For K2WCl6 (Fm-3m), the share of Cl replaced by Br is sought at which a formation energy of -1.533 eV/atom is obtained, with a tolerance of 0.010 eV/atom. All runs were carried out with r2SCAN in VASP. The settings accessible to the calculations are restricted to 0, 16.7, 50, 83.3 and 100 %.

Starting at 100 %, the calculation yields -1.266 eV/atom.

Since the value at the extreme setting used first was too high, the search was continued on the only remaining side, with 50 %. A value of -1.394 eV/atom was obtained.

The previous step went in the right direction but not far enough. The next calculation is therefore performed further on, at 16.7 %, and gives -1.481 eV/atom.

The target has not yet been reached in the direction taken, and the search is continued at 0 %, where -1.528 eV/atom is obtained.

This result meets the target within the tolerance. The search was accordingly concluded, four runs having been made in all.